Which pressure gives BaTi2PbO6 (Amm2) the wanted effective electron mass

The task is to find the pressure that brings the effective electron mass of BaTi2PbO6 (Amm2) to 0.62 mₑ within 0.01 mₑ. I use PBEsol in VASP for each run. I can only carry out calculations at 0, 3, 6 and 9 GPa and at no other setting.

Starting at 0 GPa, I get 0.75 mₑ.

Starting from the extreme setting gave a value that is too high, so I move inward to 6 GPa. The result is 0.65 mₑ.

I draw a straight line through the last two results. It meets the target near 7.8 GPa, so I run at 9 GPa, the closest setting, and get 0.62 mₑ.

The run at 9 GPa gives 0.62 mₑ, which lies within the tolerance. So the answer is 9 GPa, found in three runs.